## Screening of crystals that contain strontium for a specified bulk modulus

This memo sets out a search among 16 crystals that contain strontium for a bulk modulus of 150.9 GPa within 5.0 GPa, calculating one candidate at a time with PBE in CP2K 2026.2.

The table below lists the formation energy of every candidate, as obtained in earlier calculations.

| candidate | structure | formation energy (eV/atom) |
|---|---|---|
| Sr2TiSnO6 | Fm-3m | −2.595 |
| Sr6SnPbO2 | Fm-3m | −1.457 |
| Sr5Pb3 | I4/mmm | −0.332 |
| SrCaAsBr | P4/mmm | −1.485 |
| SrSi2 | P4_132 | −0.321 |
| SrLi3InTe4 | P-43m | −0.778 |
| BaSrSO | R3m | −2.284 |
| SrO | rock salt | −2.711 |
| Sr4Sb2O | I4/mmm | −1.564 |
| SrHfS3 | cubic perovskite | −1.773 |
| BaSrHfTiO6 | F-43m | −3.266 |
| SrH2 | fluorite | −0.541 |
| BaSrHf2O6 | I-42m | −3.420 |
| SrHfSe3 | cubic perovskite | −1.462 |
| SrIn2Si2 | I4/mmm | −0.059 |
| BaSrZn2Ge2 | P-6m2 | −0.497 |

For crystals that contain strontium, previous results indicate that the bulk modulus is mostly lower where the formation energy is higher. The choice of the next candidate follows this trend.

The first calculation, for SrHfS3, yields 78.8 GPa.

The value falls short of the target. We therefore moved to BaSrHf2O6, whose formation energy is lower at −3.420 eV/atom, and obtained 152.0 GPa.

This crystal meets the requirement, and no further candidates need checking.